### A crystal with the wanted Debye temperature among crystals of space group Pm-3m

The target was a Debye temperature of 862 K, within 20 K. The candidates were 10 crystals of space group Pm-3m. I calculated one at a time, with PET-OMat-S in UPET 0.3.1.

Earlier calculations give the mean nearest-neighbour distance for each candidate:

```json
[
  {"candidate": "Sc3MnS4", "mean nearest-neighbour distance (Å)": 2.6018},
  {"candidate": "Sc3BBi", "mean nearest-neighbour distance (Å)": 2.5399},
  {"candidate": "Mn4C", "mean nearest-neighbour distance (Å)": 2.0450},
  {"candidate": "LaB6", "mean nearest-neighbour distance (Å)": 1.8585},
  {"candidate": "Sc3PbC", "mean nearest-neighbour distance (Å)": 2.4705},
  {"candidate": "CaB6", "mean nearest-neighbour distance (Å)": 1.8666},
  {"candidate": "Ba4SeS3", "mean nearest-neighbour distance (Å)": 3.2587},
  {"candidate": "TlMo3N", "mean nearest-neighbour distance (Å)": 2.2708},
  {"candidate": "Pb4Te3S", "mean nearest-neighbour distance (Å)": 3.2260},
  {"candidate": "Ba4Se3S", "mean nearest-neighbour distance (Å)": 3.3166}
]
```

Earlier results for crystals of space group Pm-3m show that those with a larger mean nearest-neighbour distance mostly have a lower Debye temperature. I used that to pick the next candidate.

The first candidate was Ba4Se3S. Its Debye temperature came out at 214 K.

Too low. Next was CaB6, with a smaller mean nearest-neighbour distance of 1.8666 Å. The result was 871 K.

That matches 862 K within the tolerance. This is the one. It took two runs.